Mean nearest-neighbour distance of W3MoO12 (P4) as a function of biaxial strain in the (001) plane

The goal is a mean nearest-neighbour distance of 1.862 Å for W3MoO12 (P4), within 0.001 Å. The setting varied is the biaxial strain in the (001) plane. Calculations use MACE-MPA-0 in MACE 0.3.16. The available settings are limited to -1.5, -0.75, 0, +0.75 and +1.5 %.

The starting setting is 0 %. The calculated value there is 1.866 Å.

The current value is too high. It is known that stretching a crystal usually moves its atoms apart. The search therefore moves to -0.75 %, which gives 1.862 Å. This value lies within the tolerance. The search is complete after two runs.